Step by step: choosing the pressure for a wanted density in GeSe (rock salt)

The task was to find the pressure that brought the density of GeSe (rock salt) to 5.776 g/cm³, within 0.010 g/cm³. Each run was an r2SCAN calculation done in VASP 6.6.1. We could only run calculations at 0, 1, 2 and 3 GPa, so we limited the search to these settings.

Our first run was at 0 GPa. It gave 5.683 g/cm³. At this point the value was too low. We knew that pressure raises the density, so we chose 2 GPa as the next setting, on the side that this pointed to. It gave 5.857 g/cm³. The last two runs defined a straight line, which met the target at about 1.1 GPa. We chose 1 GPa as the nearest setting, and it gave 5.775 g/cm³. The value lay within the tolerance, and the search was complete after three runs.